# Search over biaxial strain in the (001) plane for a given volume per atom of KMnP (P4/nmm)

For KMnP (P4/nmm), the volume per atom depends on the biaxial strain in the (001) plane. Runs with PBE in VASP find the biaxial strain in the (001) plane that gives 25.162 Å³, within 0.100 Å³. The available settings are -3, -1.5, 0, +1.5 and +3 %. No other setting can be run.

At 0 %, the first run gives 25.589 Å³. The value so far is too high. Since stretching a crystal usually gives it more volume, the next setting is -3 %. It gives 24.714 Å³. A linear estimate from the last two runs gives about -1.5 %. The run is made at -1.5 %, the nearest setting. Result: 25.108 Å³. This matches 25.162 Å³ within the tolerance. The search stops after three runs.